Determination of the strain along [100] under uniaxial stress that yields a prescribed uniaxial stress in Sn4Se3S5 (Cm)

The strain along [100] under uniaxial stress at which the uniaxial stress of Sn4Se3S5 (Cm) reaches -1.01 GPa, within 0.10 GPa, is sought here by calculations with PBEsol in VASP 6.6.1. The settings considered here are restricted to -1.6, -0.8, +0.8 and +1.6 %.

The search is begun at +0.8 %, where 0.50 GPa is found. It is known that more stretching needs more tensile stress. With the current value too high, the calculation was therefore repeated at -1.6 %, which yielded -1.03 GPa. With this value, the target of -1.01 GPa is met within the tolerance, so the search was ended after two runs. Exactly -1.01 GPa is estimated, by interpolation between the runs, to lie at about -1.569 %.